Mean nearest-neighbour distance among crystals of space group P4/mmm

Among 13 crystals of space group P4/mmm, a crystal with a mean nearest-neighbour distance within 0.0200 Å of 2.6713 Å is sought. Each candidate is calculated in turn with r2SCAN, using the unnamed plane-wave code.

The following table lists the mean atomic mass of each candidate, which is already available.

| candidate | mean atomic mass (u) |
|---|---|
| Pd4SiGe | 88 |
| TiWC2 | 64 |
| K2TaNbO6 | 45 |
| Cd2TeS | 96 |
| NiCu | 61 |
| HfRu2Ge | 113 |
| Na4Mg2CS2 | 24 |
| Al2PtRh | 88 |
| FePt | 125 |
| TaV | 116 |
| CuPt | 129 |
| HfTiPC | 67 |
| Zr2Hf2O | 111 |

For crystals of space group P4/mmm, earlier results indicate that the mean nearest-neighbour distance is mostly larger where the mean atomic mass is higher. The choice of candidates follows this.

1. Starting with Na4Mg2CS2, the result is 2.5907 Å.
2. Being below the target, this calls for a higher mean atomic mass. K2TaNbO6, at 45 u, gives 2.1607 Å.
3. K2TaNbO6 does not follow the expected trend: its result moved away from the target. Other factors besides the mean atomic mass matter, and further candidates are calculated. Being below the target, this calls for a higher mean atomic mass. FePt, at 125 u, gives 2.6842 Å.

FePt meets the target with 2.6842 Å, after three runs.